The search covers 13 crystals that contain gallium and stops at one whose shear modulus is 21.26 GPa, within 3.00 GPa. Calculations use MACE-MPA-0 in MACE, one candidate per run. Earlier calculations provide the formation energy for the candidates as follows.

<table>
<tr><th>candidate</th><th>formation energy (eV/atom)</th></tr>
<tr><td>Ti2AlGaO6 (R3)</td><td>-2.70</td></tr>
<tr><td>Ga5SbAs2N2 (P1)</td><td>-0.15</td></tr>
<tr><td>AlGaIn2Sb4 (R3m)</td><td>-0.12</td></tr>
<tr><td>AlGa4SbAs4 (Cm)</td><td>-0.32</td></tr>
<tr><td>LuGaAg2O4 (P1)</td><td>-1.89</td></tr>
<tr><td>Sc8GaInN10 (P-1)</td><td>-1.52</td></tr>
<tr><td>TaVBe2Ga2 (P-6m2)</td><td>-0.16</td></tr>
<tr><td>Ti6AlGaC2 (P4/mmm)</td><td>-0.64</td></tr>
<tr><td>AlGa2In2Sb3As2 (Cm)</td><td>-0.20</td></tr>
<tr><td>Y5GaN6 (P-6m2)</td><td>-1.36</td></tr>
<tr><td>Al3Ga2AsP4 (Imm2)</td><td>-0.52</td></tr>
<tr><td>GaCd2AgS4 (I-42m)</td><td>-0.59</td></tr>
<tr><td>Ga3SbP2 (P3m1)</td><td>-0.28</td></tr>
</table>

The choice of candidate follows a trend from earlier results for crystals that contain gallium: where the formation energy is higher, the shear modulus is mostly lower. First calculated is Ga5SbAs2N2. Its shear modulus comes out as 28.95 GPa. Too high. The next candidate, AlGaIn2Sb4, has a higher formation energy of -0.12 eV/atom and gives 20.44 GPa. This crystal is the one that was looked for, and the search ends after two runs.